# Finding the biaxial strain in the (010) plane that gives Mg3ZnO4 (Pmm2) a target band gap

This section finds the biaxial strain in the (010) plane that gives Mg3ZnO4 (Pmm2) a band gap of 1.681 eV. The tolerance is 0.010 eV. PBEsol calculations in VASP are used. The available settings are -1.5, -0.75, 0, +0.75 and +1.5 %. No other settings can be run.

The first run, at 0 %, gives 1.786 eV.
Too high. A second run at -0.75 % is needed to see the trend. It gives 1.845 eV.
From a straight line through the last two points, the target lies at about +1.33 %. The run at +1.5 % gives 1.682 eV.
This value is within the tolerance of the target. The search took three runs in total.